**Finding the pressure that gives Au2Bi (cubic Laves) a target density**

For Au2Bi (cubic Laves), we look for the pressure at which the density comes to 16.36 g/cm³ within 0.05 g/cm³. All runs use LDA and are done in GPAW. Runs can be done at 0, 2, 4 and 6 GPa, but not at any setting in between or beyond.

A first calculation at 2 GPa yields 16.44 g/cm³. The current result is too high. Given that pressure raises the density, the setting 0 GPa is the sensible next step, and it yields 16.20 g/cm³. We stop here without a hit. The results for 0 GPa and 2 GPa bracket 16.36 g/cm³, and no setting lies between these two. Neither is within the tolerance. The closer one is 2 GPa, giving 16.44 g/cm³, and a straight-line estimate puts the target at about 1.3 GPa.